Target: a Debye temperature of 161 K, within 10 K, among 11 crystals that contain thorium. Candidates are run one by one with PBEsol in the unnamed code. Candidates and their volume per atom, known from earlier calculations:

```
candidate    structure  volume per atom (Å³)
Th3Na       Cu3Au type                 30.35
ThAl4Co           Cmcm                 17.60
ThRb2F6          P-62m                 17.10
ThNi2      cubic Laves                 15.63
ThPt3         P6_3/mmc                 18.33
ThSO            P4/nmm                 17.29
ThGa2C            R-3m                 18.57
ThCu2Si2        P4/nmm                 16.21
ThPd              Pnma                 23.54
ThSc3As4         Pm-3m                 22.18
ThB12            Fm-3m                  8.31
```

Earlier results show a pattern for crystals that contain thorium. Those with a larger volume per atom mostly have a lower Debye temperature, which guides the next pick.

Calculated first, ThNi2 has a Debye temperature of 264 K. That is too high, so a crystal with a larger volume per atom is next: ThPt3, at 18.33 Å³. It gives 209 K. On a straight line through the last two points, the target lies near a volume per atom of 20.69 Å³. ThSc3As4 (22.18 Å³) is nearest and yields 347 K. Against the rule of thumb, ThSc3As4 moved the result away from the target, so volume per atom alone does not decide. The search continues. We are above the target, so we go to ThPd, whose volume per atom is larger at 23.54 Å³. This gives 157 K. Target met: ThPd gives 157 K, after four runs.